**The minimum direct gap of crystals of space group R-3: locating a target value**

Calculations with LDA in CP2K 2026.2 are used to search 12 crystals of space group R-3 for one with a minimum direct gap of 0.6 eV, within 0.1 eV. Only one candidate is calculated at a time. The geometries were taken from an earlier relaxation carried out with PBEsol.

The following table gives the known mean atomic mass of every candidate.

```
candidate  mean atomic mass (u)
KBrF6                     29.12
LaCu3S3                   60.82
GaFeO3                    34.71
AlGaO3                    28.94
Cu3BiS3                   70.83
YCu3S3                    53.67
GaInO3                    46.51
MgTiO3                    24.03
MgSnO3                    38.20
La2TiZnO6                 48.71
CaCdC2O6                  27.25
ScCu3S3                   47.40
```

The selection is guided by earlier results for crystals of space group R-3, in which a higher mean atomic mass mostly accompanies a smaller minimum direct gap.

The search is begun with GaFeO3, for which 0.9 eV is obtained.

A value above the target calls for a crystal with a higher mean atomic mass. The choice falls on MgSnO3 (38.20 u), which yields 2.7 eV.

Against expectation, MgSnO3 has taken the search further from the target. Thus the mean atomic mass alone does not decide the outcome, and further candidates must be tried. Since the result exceeds the target, the next candidate should have a higher mean atomic mass. LaCu3S3 is chosen (60.82 u), and 1.2 eV is obtained.

From a linear estimate based on the last two results, the target should be met at a mean atomic mass near 69.87 u. The closest candidate left is Cu3BiS3, with 70.83 u, for which 0.6 eV is obtained.

For Cu3BiS3, a value of 0.6 eV is found, which meets the target. The search is therefore complete after four runs.